Controlling the mean nearest-neighbour distance of TiO2 (Pbca) through the biaxial strain in the (001) plane

The question is at which biaxial strain in the (001) plane the mean nearest-neighbour distance of TiO2 (Pbca) reaches 1.8835 Å, within 0.0010 Å. Calculations with r2SCAN in VASP provide the answer. Calculations are available only at -1.5, -0.75, 0, +0.75 and +1.5 %, so the search is confined to these settings.

The search begins at +1.5 %, where the value is 1.9032 Å.
Because stretching a crystal usually moves its atoms apart, a result that is too high points to the side of the range where 0 % lies, and the run at that setting gave 1.8897 Å.
A straight line through the last two results reaches the target at about -0.69 %. The nearest available setting is -0.75 %, which gives 1.8835 Å.
This lies within the tolerance, and the search ended there.